The question here is at which pressure the volume per atom of ZnIn2SnO6 (P-6m2) reaches 12.75 Å³, within 0.02 Å³. We'll answer it with PBE calculations in GPAW 26.7.0. Keep in mind that the choices are 0, 1.5, 3 and 4.5 GPa. We can't do a run at any other setting.

The first run, at 1.5 GPa, gives 13.02 Å³.

We know that pressure lowers the volume per atom. With the current value too high, the sensible next step is 4.5 GPa, and that gives 12.76 Å³.

So we're within the tolerance, and that ends the search.